The aim is the strain along [001] under uniaxial stress giving VCoSi (half-Heusler) a band gap of 0.77 eV, within 0.01 eV, found by G0W0@PBE calculations in VASP 6.6.1. The calculations use structures relaxed earlier with PBE. Results are available solely for 0, +1, +2 and +3 %.

Initially, at +2 %, the value is 0.81 eV.
This is too high, and the direction is not yet known, so a second run is made at +3 %, giving 0.77 eV.
As this lies within the tolerance, no further runs are needed. The search took two runs.